The question is at which pressure the lattice parameter c of HfO2 (P4_2/nmc) reaches 5.098 Å, within 0.006 Å. Calculations with PBE in VASP 6.6.1 provide the answer. Only the settings 0, 2.5, 5, 7.5 and 10 GPa can be examined, as the runs are restricted to these values.

The search begins at 0 GPa, where the value is 5.229 Å. Because pressure usually shortens the lattice parameters, a result that is too high points to the side of the range where 5 GPa lies, and the run at that setting gave 5.159 Å. Drawing a straight line through the last two points suggests a setting of about 9.4 GPa. The calculation at 10 GPa, the nearest possible value, gives 5.102 Å. This lies within the tolerance, and the search ended there.